Searching crystals that contain gallium for a target Young's modulus

The question is which of 12 crystals that contain gallium has a Young's modulus of 48.4 GPa, within 7.0 GPa. The Young's modulus is calculated with MACE-MPA-0+D3(BJ) in MACE, one candidate at a time.

For reference, the table gives the volume per atom of all candidates. The numbers are from earlier calculations.

| candidate | volume per atom (Å³) |
|---|---|
| GaP3O9 (Cc) | 12.180 |
| YGaCO (P6_3mc) | 13.400 |
| AlGa5As6 (Cm) | 22.835 |
| ZnGa6SiN8 (Pm) | 11.170 |
| AlGa5In2O12 (P1) | 11.417 |
| Al2Ga3As4P (R3m) | 22.302 |
| Lu2ScGaO6 (P-6m2) | 12.441 |
| Al2GaInO6 (P-3m1) | 10.349 |
| Li3AlGa2O6 (C2/m) | 8.556 |
| GaN (wurtzite) | 11.411 |
| Ga4TeSe3 (Cm) | 25.719 |
| Al4Ga2Sb3AsP2 (P1) | 24.371 |

The choice of candidate relies on earlier results for crystals that contain gallium. In those results, the Young's modulus is mostly lower where the volume per atom is larger. The search starts with ZnGa6SiN8. The result is 249.9 GPa. The value exceeds the target. The search moves to a larger volume per atom. Al4Ga2Sb3AsP2 has 24.371 Å³ and gives 86.2 GPa. The last result is too high. A larger volume per atom should help, so Ga4TeSe3 (25.719 Å³) is calculated. It gives 49.4 GPa. This matches the target of 48.4 GPa within the tolerance. The search ends with this crystal.